Using PBE in VASP, we calculate the electron affinity of 14 films that contain sulfur one at a time until one comes to 3.2 eV, within 0.1 eV. We take the structures as relaxed with LDA, a separate method from the one behind the tabulated values. We already have the band gap for each candidate from previous calculations:

| candidate | crystal structure | film | band gap (eV) |
|---|---|---|---|
| BeGaAgS3(100) | P-1 | 14.6 Å | 0.913 |
| AgGaS2(110) | I-42d | 7.9 Å | 1.809 |
| Ga2S3(110) | Imm2 | 13.7 Å | 2.351 |
| Na2S(110) | antifluorite | 20.3 Å | 2.414 |
| Li2Bi2Se3S(100) | Imm2 | 14.0 Å | 0.770 |
| NaAlSeS(11-20) | R3m | 12.6 Å | 2.009 |
| CdHgSeS(11-20) | P3m1 | 8.4 Å | 1.325 |
| MgZn2S3(010) | Cm | 17.2 Å | 2.712 |
| Ge5Te4S(010) | Cm | 4.1 Å | 0.509 |
| Zn2GeS4(101) | I-42m | 14.0 Å | 2.573 |
| Pb3TeSeS(11-20) | P3m1 | 8.6 Å | 1.034 |
| MgSnTeS(11-20) | R3m | 18.3 Å | 0.474 |
| Ti3S2O4(001) | – | 9 Å, S at the surface | 0.541 |
| MgSnSeS(11-20) | R3m | 3.9 Å | 2.307 |

For films that contain sulfur, previous results suggest that the electron affinity is mostly smaller where the band gap is larger. The choice is guided by this.

The first candidate is Ga2S3(110), with an electron affinity of 4.1 eV. Too high. The next candidate, MgZn2S3(010), has a larger band gap (2.712 eV) and gives 3.2 eV. That matches 3.2 eV within the tolerance, so this crystal is the one sought, found after two runs.